The question here is which of 12 films with (11-20) faces has an electron affinity of 2.700 eV, within 0.050 eV. The electron affinity is calculated one candidate at a time with HSE06 in VASP. For the relaxation of the crystal structures, PBE was used, a different method from the one behind these values.

For each candidate, the band gap has been calculated before, and the values are given in the table below.

| candidate | crystal structure | film | band gap (eV) |
|---|---|---|---|
| AlP(11-20) | wurtzite | 11.7 Å | 2.603 |
| Al2BAs3(11-20) | P3m1 | 7.7 Å | 1.519 |
| Cd2SeS(11-20) | P3m1 | 8.6 Å | 2.613 |
| AlBSbAs(11-20) | R3m | 3.9 Å | 1.960 |
| In2CS(11-20) | R3m | 7.7 Å | 1.167 |
| SiGe3(11-20) | P3m1 | 8.0 Å, H-capped | 2.056 |
| SiSnC2(11-20) | P6_3mc | 8.4 Å | 1.102 |
| NaAgBrCl(11-20) | R3m | 8.3 Å | 3.770 |
| AlGaInAs3(11-20) | P3m1 | 10.4 Å | 1.503 |
| AlGaSbAs(11-20) | P3m1 | 6.3 Å | 1.182 |
| GaAlSb2(11-20) | R3m | 8.8 Å | 1.316 |
| AlN(11-20) | wurtzite | 6.3 Å | 3.963 |

For films with (11-20) faces, previous calculations suggest that a larger band gap usually goes together with a smaller value of the electron affinity. The search made use of this trend.

1. The first calculation is for NaAgBrCl(11-20) and gives 2.901 eV.
2. Since the result is above the target, a crystal with a larger band gap is chosen next. This is AlN(11-20), whose band gap is 3.963 eV, and it gives 2.704 eV.

With this value inside the tolerance, this crystal is the one that was looked for.